The question here is which biaxial strain in the (100) plane gives MgCoO2 (Pmmm) a strain normal to the plane of -0.701 %, to within 0.200 %. Calculations with LDA, run in VASP, are used to answer it. We can perform runs at -2, -1, +1 and +2 %, but at no other settings.

At +2 %, the starting point, the calculation gives -1.418 %.
The value so far is too low. Since a crystal that is stretched in a plane usually gets thinner across it, the next run moves to -1 %, which gives 0.797 %.
From the last two results a linear estimate of +1.0 % follows. The nearest available setting to this is +1 %, which gives -0.736 %.
The result lies close enough to the target of -0.701 %, and the search stops after three runs.